Finding the strain along [010] under uniaxial stress at which WMo3N4 (C2/m) reaches a target volume per atom

The volume per atom of WMo3N4 (C2/m) should come to 9.95 Å³, within 0.02 Å³. Calculations in VASP 6.6.1 with r2SCAN show at which strain along [010] under uniaxial stress this happens. Runs are possible only at -3, -1.5, 0, +1.5 and +3 %.

The first run, at 0 %, gives 10.06 Å³. Because stretching a crystal usually gives it more volume, a value that is too high calls for a step toward −1.5 %. That run yields 9.98 Å³. The last step went the right way but not far enough, so the next run goes on to −3 %. It gives 9.90 Å³. −3 % and −1.5 % sit next to each other in the list of settings. Their results enclose 9.95 Å³, but each misses it by more than the tolerance. The search stops here with −1.5 % as the closest, at 9.98 Å³. A straight line between the two points crosses the target near −2.1 %.